### Which biaxial strain in the (10-10) plane puts the strain normal to the plane of SiO2 (P6_222) where we want it

The question is at which biaxial strain in the (10-10) plane the strain normal to the plane of SiO2 (P6_222) reaches 1.7 %, within 0.3 %. I answered it with PET-OMat-S calculations in UPET 0.3.1. The choice is limited to -2.4, -1.2, +1.2 and +2.4 %, so any answer has to be one of those.

The first run, at +2.4 %, gives -2.5 %. The value so far is too low. Since a crystal that is stretched in a plane usually gets thinner across it, the next setting to try is +1.2 %, and that gives -1.2 %. From the last two results, a straight line hits the target at roughly -1.5 %. The nearest setting, -1.2 %, gives 1.2 %. The last step helped but fell short, so the next run goes further, to -2.4 %. The result is 2.5 %. Between -2.4 % and -1.2 % the result passes through 1.7 %, yet both land outside the tolerance. There is no setting in between to try. Of the two, -1.2 % comes closer, giving 1.2 %. Interpolating linearly, the target would be reached at roughly -1.7 %.